For Ga2CdGeN4 (I-4), the band gap depends on the biaxial strain in the (001) plane. We look for the setting that gives 0.925 eV, within 0.004 eV, using PBEsol in Quantum ESPRESSO. The choice is restricted. Runs are possible at -1.5, -0.75, 0, +0.75 and +1.5 %, and not at values in between.

We start at 0 %. The result is 0.895 eV. The result is too low, but one point alone does not show the direction. A second run at −0.75 % gives 0.916 eV. We moved in the right direction, but not far enough. So we continue to −1.5 %, which gives 0.936 eV. We have now tried −1.5 % and −0.75 %, which sit next to each other among the settings. Their results lie on either side of 0.925 eV, but neither is close enough. The best we can report is −0.75 %, with 0.916 eV. A straight line between the two points meets the target at roughly −1.09 %.